## Selection by minimum optical phonon frequency among crystals of the NiAs type

Target: a minimum optical phonon frequency of 154.69 cm⁻¹ within 3.00 cm⁻¹, among 9 crystals of the NiAs type. Each candidate is calculated in turn with PET-OMAD-S in UPET. Earlier calculations give the following values of volume per atom for the candidates:

| candidate | volume per atom (Å³) |
|---|---|
| NiSb | 16.867 |
| CuSn | 18.246 |
| TiGe | 17.373 |
| CdSe | 22.655 |
| PdSn | 19.715 |
| VP | 12.865 |
| PdGe | 16.512 |
| BaO | 20.148 |
| CoSb | 16.261 |

Among crystals of the NiAs type, those with a larger volume per atom have mostly had a lower minimum optical phonon frequency in earlier results, and the choice of candidates follows this. BaO comes first and gives 81.20 cm⁻¹. Since the value is too low, the search moves to a smaller volume per atom: PdGe (16.512 Å³), giving 100.22 cm⁻¹. This is too low, so a crystal with a smaller volume per atom comes next: VP, with 12.865 Å³. It gives 262.82 cm⁻¹. A straight line through the last two points calls for a volume per atom of about 15.290 Å³. CoSb, whose volume per atom is 16.261 Å³, comes nearest and gives 156.53 cm⁻¹. With the result inside the tolerance of the target, this crystal is the one sought. The search took four runs.